Task: find the biaxial strain in the (111) plane at which the minimum direct gap of SiSn (zinc blende) reaches 0.743 eV, within 0.020 eV. Calculations with rMS-RPBEl in VASP answer this. Calculations can be set up at -0.75, 0, +0.75 and +1.5 % and at no other settings.

Run 1 is at 0 %: 0.885 eV. Above target, direction unknown. Next run at +0.75 %: 0.733 eV. This is close enough to 0.743 eV. The search is complete.